At what thickness of a hydrogen-capped film with (110) faces does the ionisation energy of SiGe (zinc blende) come to 4.926 eV, within 0.030 eV? Calculations with HSE06 in VASP 6.6.1 answer this. All structures are those obtained by prior relaxation with PBE. Results are available solely for 4, 6, 7.9 and 9.9 Å.

A first calculation at 6 Å yields 5.164 eV. To learn which way lowers the value, which is too high, a second run at 4 Å follows, with 5.489 eV. The last step went the wrong way, so 9.9 Å, on the other side, is next, giving 4.941 eV. This is within the tolerance of the target, and the search ends.